This section reports on a search for the pressure at which Cd3Te2Se (P3m1) attains a maximum zone-centre phonon frequency without LO shift of 175 cm⁻¹, with a tolerance of 2 cm⁻¹. All runs use PET-MAD-S 1.6 in UPET 0.3.1. The available settings are limited to 0, 1.5, 3, 4.5 and 6 GPa, and calculations at intermediate values are not possible.

The initial run was made at 1.5 GPa and produced 185 cm⁻¹. To determine the direction of change, given that the value is too high, a second run was made at 0 GPa. It produced 176 cm⁻¹. The result is within the tolerance, so no further runs are required.